## Locating a target volume per atom for ZnBeTeSe (R3m) by scanning the biaxial strain in the (0001) plane

The target is a volume per atom of 21.08 Å³ (within 0.05 Å³) for ZnBeTeSe (R3m). Calculations with LDA in GPAW locate the required biaxial strain in the (0001) plane. We considered exclusively the values -3, -2, -1 and 0 %.

Starting from 0 %, the result is 21.41 Å³. Physical reasoning sets the next step: stretching a crystal usually gives it more volume. As the value is too high, the search continues at −2 % and obtains 20.79 Å³. Next comes −1 %, the setting closest to the linear estimate of about −1.1 %. It gives 21.10 Å³. Agreement with the target of 21.08 Å³ is within the tolerance, which concludes the search after three runs.